Aim of this experiment: find, among 11 crystals that contain manganese, one with a longitudinal speed of sound of 5.38 km/s (tolerance 0.07 km/s). Method: PET-OMat-S in UPET 0.3.1, one candidate after the other. The following table gives the known mean atomic mass of the candidates.

\begin{tabular}{lrr}
\hline
candidate & structure & mean atomic mass (u) \\
\hline
Ba2MnWO6 & Fm-3m & 60.9 \\
Ta2MnFeO8 & Cm & 50.1 \\
MnFeCoNi & P4mm & 57.1 \\
MnFeCo9Pt & P3m1 & 69.7 \\
MnF2 & rutile & 31.0 \\
MnCo2Pt & Pmm2 & 92.0 \\
Ti2MnRh & P4/mmm & 63.4 \\
NbMn & R-3m & 73.9 \\
MnHgTe2 & R3m & 127.7 \\
MnFe2Ni & P4mm & 56.3 \\
MnFeNi2 & P4mm & 57.0 \\
\hline
\end{tabular}

Previous results for crystals that contain manganese suggest a rule we can use here: a higher mean atomic mass mostly comes with a lower longitudinal speed of sound. We pick candidates accordingly. We start with NbMn and obtain a longitudinal speed of sound of 5.26 km/s. The value falls short of the target. A candidate with a lower mean atomic mass is MnFeCo9Pt (69.7 u), and its result is 5.03 km/s. The result for MnFeCo9Pt moved away from the target, against the rule of thumb. So the mean atomic mass is not all that counts. We continue the search. Since we are below the target, we move to a lower mean atomic mass. Ba2MnWO6, at 60.9 u, gives 5.37 km/s. That meets the target of 5.38 km/s, so the search stops with this crystal.